At which biaxial strain in the (110) plane does the volume per atom of ZrSnSe2S2 (P-4) reach 33.34 Å³, within 0.06 Å³? Calculations with SevenNet-0 in SevenNet 0.13.0 answer this. Only the values 0, +0.8, +1.6 and +2.4 % can be sampled in the calculations.

The first run, at 0 %, gives 32.96 Å³.
The last value was too low. It is known that stretching a crystal usually gives it more volume. This points to +1.6 % as the next setting. The run gave 33.50 Å³.
From a straight line through the last two points, the target lies at about +1.13 %. The run at +0.8 % gives 33.22 Å³.
The results for +0.8 % and +1.6 % lie on either side of the target of 33.34 Å³. These settings are neighbours. Neither is within the tolerance, so no setting fits. The nearest result is 33.22 Å³, from +0.8 %. Between the two, a straight line reaches the target at about +1.14 %.

All runs described above are listed below in the order they were made.

<table>
<tr><th>strain (%)</th><th>volume per atom (Å³)</th></tr>
<tr><td>0</td><td>32.96</td></tr>
<tr><td>1.6</td><td>33.50</td></tr>
<tr><td>0.8</td><td>33.22</td></tr>
</table>